The task is to determine at which share of Ti replaced by Ge the volume per atom of TiO2 (P6_222) comes to 16.19 Å³ within 0.30 Å³. Each run is an LDA calculation in CP2K. Only the settings 0, 33.3, 66.7 and 100 % are open to calculation, so the search proceeds over this list alone.

At 100 %, the starting point, the result is 15.61 Å³. The first run sat at the very edge of the available settings, and its value came out too low. That leaves only one direction in which to move, so the next run uses 66.7 %. The result is 16.95 Å³. The settings 66.7 % and 100 % are neighbours among those available, and the target of 16.19 Å³ lies between their results, yet neither result falls within the tolerance. The closer of the two is 100 %, with 15.61 Å³. A straight line drawn between the two results would reach the target at about 86 %.